Searching crystals that contain gallium for a given band gap

The target is a band gap of 0.409 eV, with a tolerance of 0.080 eV, among 14 crystals that contain gallium. Each candidate is calculated separately with rev-vdW-DF2 in CP2K.

Earlier calculations already provide the mean nearest-neighbour distance of all candidates:

| candidate | mean nearest-neighbour distance (Å) |
|---|---|
| AlGaIn2As2P2 (Fmm2) | 2.48 |
| Ga2SeS (P-6m2) | 2.42 |
| AlGa2AsN2 (C222_1) | 2.05 |
| AlGaInP3 (P3m1) | 2.41 |
| Ga2Ge2Se5 (P-3m1) | 2.68 |
| BaGa2 (P6/mmm) | 2.92 |
| ScGaN2 (P3m1) | 2.01 |
| Al3GaInB3N8 (Pm) | 1.73 |
| Ga3B3AsN5 (P3m1) | 1.73 |
| Y6AlGaC2 (Fm-3m) | 2.63 |
| GaIn3Se2S2 (P3m1) | 2.58 |
| GaCuCl4 (C2/m) | 2.41 |
| LuGa3 (Cu3Au type) | 2.96 |
| GaIn3Sb4 (Amm2) | 2.80 |

For crystals that contain gallium, earlier results link a larger mean nearest-neighbour distance to a smaller band gap in most cases. This is used to pick the next candidate.

First up is Y6AlGaC2. Its band gap comes out at 0.000 eV. To bring the value up, the next candidate has a smaller mean nearest-neighbour distance: GaCuCl4 (2.41 Å). The result is 0.482 eV. That result is within the tolerance of the target, so this is the crystal the search was after.